Tuning the density of K2SrH2Br2 (P4/mmm) by pressure

Goal: find the pressure at which the density of K2SrH2Br2 (P4/mmm) reaches 2.977 g/cm³, within 0.040 g/cm³. Calculated with r2SCAN+D3(BJ) in VASP 6.6.1. We can compute at 0, 2, 4 and 8 GPa and at no other settings.

At 0 GPa the value is 2.446 g/cm³.

The result is too low. From physics, pressure raises the density. So the search goes to 4 GPa. It gives 2.996 g/cm³. The result is within the tolerance. The search is finished after two runs.